Finding the pressure that gives Si2Bi2O (I4/mmm) a chosen lattice parameter a

Runs with PET-MAD-S 1.6 in UPET 0.3.1 are used to find the pressure that brings the lattice parameter a of Si2Bi2O (I4/mmm) to 5.19 Å, within 0.01 Å. The choice is limited to 0, 1, 2 and 3 GPa, since runs are possible only there.

At 1 GPa, the first run gives 5.22 Å.

2 GPa comes next and gives 5.19 Å. It was chosen because the value so far is too high and pressure usually shortens the lattice parameters.

The result is within the tolerance, and no further run is needed.